The biaxial strain in the (0001) plane at which the mean nearest-neighbour distance of In4SbAs2P (R3m) reaches 2.6735 Å, within 0.0008 Å, was sought by calculations at the SevenNet-l3i5 level with SevenNet. For this search, computations are limited to the settings 0, +1, +2 and +3 %.

Initially, 0 % was used, and 2.6676 Å was obtained. So far the result is too low. It is known that stretching a crystal usually moves its atoms apart. Accordingly, +2 % is chosen as the next setting, and 2.6778 Å is obtained. A linear estimate from the two most recent runs gives about +1.2 %. Since +1 % is the nearest available setting, it was used. The result was 2.6731 Å. The target of 2.6735 Å is thus met within the tolerance, and the search is ended after three runs.